Question: which of 8 crystals of space group Cm has a minimum direct gap of 1.34 eV, within 0.03 eV? The minimum direct gap is calculated with r2SCAN+rVV10 in VASP 6.6.1, one candidate at a time. Before these calculations, all structures had been relaxed with PBE+D3(BJ).

For every candidate, the mean atomic mass is already known. It is listed below.

```
candidate      mean atomic mass (u)
ScAl2BN4                         21
InBi2SbTe3Se3                   127
Mo3TeSe4S                        85
CdSnS2                           74
In4TeSeS2                        91
Sn4SeS7                          65
Sc2Sb2Te5Se                     105
Hf2Se3S                         104
```

For crystals of space group Cm, earlier results indicate that the minimum direct gap is mostly smaller where the mean atomic mass is higher. The search uses this to decide which candidate to try. The search starts with ScAl2BN4. The result is 2.41 eV. The result is above the target. Mo3TeSe4S has a higher mean atomic mass (85 u) and is tried next. It gives 1.33 eV. This is the one that was looked for, with the target of 1.34 eV met.